Tuning the ionisation energy of BN (Fmm2) through the number of layers

My goal was an ionisation energy of 6.054 eV for BN (Fmm2), within 0.007 eV, by adjusting the number of layers. I did the calculations in ABINIT at the LDA level. Before these calculations I had relaxed the crystal structures with rev-vdW-DF2. Runs are possible only at 1, 2, 3 and 5 layers.

Starting at 1 layer, I got a value of 6.127 eV. The value from my first run was too high, and that run had used the last setting available in that direction. That left one side only, so I tried 3 layers and got 6.007 eV. The target lies between the results at 1 layer and 3 layers, so I tried 2 layers, which is between them. It gave 6.049 eV. That falls within the tolerance, so I did not need further runs. It took three runs in all.